Question: at which pressure does the elastic constant C12 of BeS (zinc blende) reach 97.9 GPa, within 2.0 GPa? We answer this with PBEsol calculations in Quantum ESPRESSO. Only the settings 0, 3, 6 and 9 GPa are available for runs.

At 0 GPa, the first calculation gives 66.0 GPa. The opening run used one end of the settings. Its value is below what we want. Only the settings on one side can help now. With 6 GPa, the result is 87.2 GPa. Drawing a straight line through the last two results gives about 9.0 GPa. The next run is at 9 GPa, the nearest option. The result is 97.5 GPa. That is close enough to 97.9 GPa. We stop after three runs.